For AlAs (zinc blende), the question is what share of As replaced by P gives a lattice parameter a of 5.72 Å, within 0.01 Å. Runs at different settings were calculated in MACE 0.3.16 with MACE-MPA-0. Only a fixed set of settings is available for the runs, namely 0, 25, 50, 75 and 100 %.

The first run, at 25 %, gives 5.66 Å.

This is too low, and one run alone does not show which way to go, so a second run is made at 0 %. It gives 5.72 Å.

This meets the target of 5.72 Å within the tolerance, and the search ends.